Among 10 crystals of four elements, the crystal with a density of 8.8 g/cm³, within 0.1 g/cm³, was searched for by calculating candidates individually with PBE+D3(BJ) in VASP 6.6.1.

The mean atomic mass of every candidate is known in advance and is given in the following table.

| candidate | mean atomic mass (u) |
|---|---|
| AlGa4In3Te8 (P3m1) | 104.4 |
| ScTaTe2S2 (P3m1) | 90.9 |
| Hf2TiSnS8 (P2/m) | 65.0 |
| TaW2MoS8 (P1) | 75.1 |
| Ga4AsPN2 (Imm2) | 51.6 |
| Sc2CuSeS3 (P-6m2) | 46.9 |
| Ga2In2TeSe3 (Pm) | 91.7 |
| PtMoTe2Se2 (P3m1) | 117.4 |
| ZrHfTi2Se8 (P2/m) | 83.1 |
| Ta2InBiSe8 (P2) | 109.8 |

In previous work on crystals of four elements, crystals with a higher mean atomic mass were found for the most part to have a higher density. This observation informed the order in which candidates were examined. For the first candidate, Sc2CuSeS3, the calculation gave 3.7 g/cm³. To raise the value, a candidate with a higher mean atomic mass was selected. PtMoTe2Se2, with 117.4 u, gave 8.8 g/cm³. As the value lies within the tolerance, this is the crystal sought, found after two runs.